This page tracks a search for the pressure that brings the lattice parameter c of Nb2MoO8 (Cmm2) to 3.87 Å within 0.01 Å, with each run done in SIESTA at the PBEsol level. Because runs can only be done at 0, 2.5, 5 and 7.5 GPa, the question has to be settled at one of these settings.

A first run at 7.5 GPa comes out at 3.85 Å. Our current value is too low. Physics points the way here: pressure usually shortens the lattice parameters. Following that, we moved to 5 GPa and obtained 3.87 Å. This meets the tolerance, and the search is finished.